Runs with r2SCAN in the unnamed plane-wave code were made to find the biaxial strain in the (10-10) plane at which LiNbO2 (P6_3/mmc) had a volume per atom of 9.61 Å³, within 0.03 Å³. Runs were possible only at the following settings: -2, -1, 0, +1 and +2 %.

At 0 %, the first run gave 9.52 Å³. Because stretching a crystal usually gives it more volume, a result that was too low indicated which side to search next. The workflow ran +2 % and obtained 9.84 Å³.

Following a straight line through the last two points, the target was expected at about +0.6 %. The next run, at +1 %, gave 9.68 Å³. The workflow stopped without success. Neither 0 % nor +1 %, adjacent among the available settings, gave a result within the tolerance, although the target of 9.61 Å³ lay between them. +1 % was the closer, giving 9.68 Å³. A linear estimate put the matching setting at about +0.6 %.